Finding the strain along [0001] under uniaxial stress that gives AuPt (WC type) a target transverse strain

This workflow looks for the strain along [0001] under uniaxial stress that brings the transverse strain of AuPt (WC type) to 0.296 %, with a tolerance of 0.030 %. The calculations use PBEsol in VASP 6.6.1. The set of settings for which runs can be carried out is fixed to -1, -0.5, +0.5 and +1 %.

The search starts at +1 %, where the result is −0.281 %.

A result that is too low can be corrected with a known relation, namely that a crystal that is stretched in one direction usually shrinks across it. Following it, the search continues at +0.5 %, which gives −0.141 %.

The last two results define a straight line that reaches the target at about −1.06 %. Since the closest setting available is −1 %, the next run uses it and gives 0.308 %.

With 0.308 % at −1 %, the target is met, and the search ends after three runs.